Searching phosphorus-doped crystals that contain sulfur for a wanted substitution energy

The task is to find, among 10 phosphorus-doped crystals that contain sulfur, a crystal whose substitution energy is 0.73 eV to within 0.04 eV. The substitution energy is computed with PET-OMAD-S+D3(BJ) in UPET 0.3.1, one crystal after another.

From earlier calculations we have the following values of change in volume per atom for the candidates.

```
candidate   crystal structure                     defect  change in volume (%)
WMo3S8                   Pmm2  P-doped, cell of 24 atoms                -0.189
W4SeS7                   P3m1  P-doped, cell of 48 atoms                -0.390
MgZn5Te3S3               P3m1  P-doped, cell of 36 atoms                 0.100
WSeS                     P3m1  P-doped, cell of 48 atoms                -0.089
Sb2Te2S                  P3m1  P-doped, cell of 45 atoms                -0.733
Hg4Te3S                 P-43m  P-doped, cell of 32 atoms                -2.324
Zn3Hg2S5                  R3m  P-doped, cell of 30 atoms                 0.090
WS2                  P6_3/mmc  P-doped, cell of 24 atoms                -0.036
WMoSeS3                    Pm  P-doped, cell of 24 atoms                -0.930
Mo2SeS3                  P3m1  P-doped, cell of 24 atoms                -0.249
```

Among phosphorus-doped crystals that contain sulfur, a larger change in volume per atom has so far mostly gone with a higher substitution energy. This guides the choice of the next candidate.

Starting with P-doped Zn3Hg2S5, we find a substitution energy of 2.35 eV. That is too high, so the next candidate has a smaller change in volume per atom: P-doped Hg4Te3S, with -2.324 %. It gives 0.70 eV. We have found the crystal we were looking for, after two runs.